Finding the strain along [100] under uniaxial stress at which OsP2 (Pnnm) has the required density

For OsP2 (Pnnm), the strain along [100] under uniaxial stress that gives a density of 9.378 g/cm³, within 0.006 g/cm³, is sought here with MACE-MPA-0 in MACE. Calculations can be carried out only at the following settings: -2, -1, 0, +1 and +2 %.

A first run at 0 % yields 9.410 g/cm³.

At this stage the value is too high. Given that stretching a crystal usually lowers its density, +1 % is the setting to try next, and it gives 9.379 g/cm³.

This meets the target of 9.378 g/cm³ within the tolerance, and no further runs are needed after two runs.